Here's the question: at which biaxial strain in the (0001) plane does the volume per atom of Ge (P6_3/mmc) reach 23.3 Å³, to within 0.1 Å³? We answer it with PW91 calculations in VASP 6.6.1. Our options for the calculation are -2, -1, 0, +1 and +2 %. Any answer has to be one of these.

Starting with 0 %, the result is 24.1 Å³. Here is the reasoning. The value is too high, and stretching a crystal usually gives it more volume. Following that, we pick −2 % and get 23.3 Å³. Here the result is inside the tolerance, and the search is done after two runs.